There are 12 crystals that contain fluorine to choose from. We want one with a Debye temperature of 186.5 K, give or take 10.0 K. Each candidate is calculated in turn with PBEsol in the unnamed plane-wave code.

The table below gives the mean atomic mass of each candidate, which is known in advance.

```
candidate,structure,mean atomic mass (u)
Ca2ClF3,R3m,29
ZnTlF3,cubic perovskite,65
CaMgBiF,P4/nmm,73
MnCoF6,R-3,28
MnZnF6,Fm-3m,29
ZnF2,Pbcn,34
CaCdBiF,P4/nmm,95
SnSF2,P4/mmm,47
ZrIn2F6,C2/m,48
MgMnF6,Fm-3m,24
CsSb4F13,I-4,48
Sr2MnAlO5F,Pmmm,36
```

For crystals that contain fluorine, earlier results point one way. When the mean atomic mass is higher, the Debye temperature is mostly lower. That helps decide which candidate to try.

We start with ZnTlF3. The result is 280.0 K. The result is above the target. We turn to a crystal with a higher mean atomic mass: CaMgBiF, at 73 u. Its result is 238.3 K. Too high. CaCdBiF has a higher mean atomic mass, namely 95 u, so it comes next. It gives 191.8 K. This crystal is the one that was sought, and the search stops.